Using the unnamed code at the PBE+D3(BJ) level, we search for the isotropic strain that brings the shortest interatomic distance of SnSe2 (CdI2 type) to 2.710 Å within 0.002 Å. We considered exclusively the values -2, -1.5, 0 and +0.5 %.

At +0.5 %, the initial calculation yields 2.737 Å.

At this stage the result is too high. It is known that stretching the lattice lengthens the bonds. The search therefore moves to −1.5 %, which yields 2.711 Å.

Agreement with the target of 2.710 Å is within the tolerance, which concludes the search after two runs.